## Mean nearest-neighbour distance of Mn3Fe5 (Cmm2) as a function of pressure

The question is which pressure gives Mn3Fe5 (Cmm2) a mean nearest-neighbour distance of 2.408 Å, allowing 0.003 Å. It is settled by PET-OMat-S calculations in UPET 0.3.1. Runs exist for 0, 3, 6, 9 and 12 GPa only.

The search begins at 0 GPa, with a result of 2.432 Å. It is known that pressure usually brings the atoms closer together. With the current value too high, the next run uses 3 GPa and yields 2.419 Å. Drawing a straight line through the two latest results puts the target near 5.5 GPa. At 6 GPa, the nearest setting, the result is 2.406 Å. Here the result is close enough to 2.408 Å to fall within the tolerance, which ends the search.